Matching a wanted longitudinal speed of sound across crystals of space group Fm-3m

We search 8 crystals of space group Fm-3m for a longitudinal speed of sound of 5.02 km/s, allowing 0.10 km/s. One candidate at a time is calculated with RPBE in SIESTA.

Before the search, the volume per atom of each candidate is known from previous calculations, as listed below.

| candidate | volume per atom (Å³) |
|---|---|
| Ba2TaAlO6 | 13.25 |
| Cs2NaLaCl6 | 36.26 |
| Cs2LaAgCl6 | 35.67 |
| HfNbCl6 | 30.25 |
| TiNbCl6 | 28.71 |
| Cs2LiLaCl6 | 33.53 |
| Rb2CdHgF6 | 19.51 |
| Ba2NbAlO6 | 13.29 |

Earlier results for crystals of space group Fm-3m show that those with a larger volume per atom mostly have a lower longitudinal speed of sound. This guides the choice of the next candidate. The calculation for Ba2NbAlO6, the first candidate, gives 6.62 km/s. Above the target: the next choice is TiNbCl6, with a larger volume per atom of 28.71 Å³, giving 5.72 km/s. The value exceeds the target. A crystal with a larger volume per atom is next, Cs2LiLaCl6 with 33.53 Å³, and it gives 3.10 km/s. From a straight line through the two latest results, the target lies at a volume per atom of roughly 30.00 Å³. We take HfNbCl6, with 30.25 Å³, and obtain 5.08 km/s. This is the crystal sought. It was found after four runs.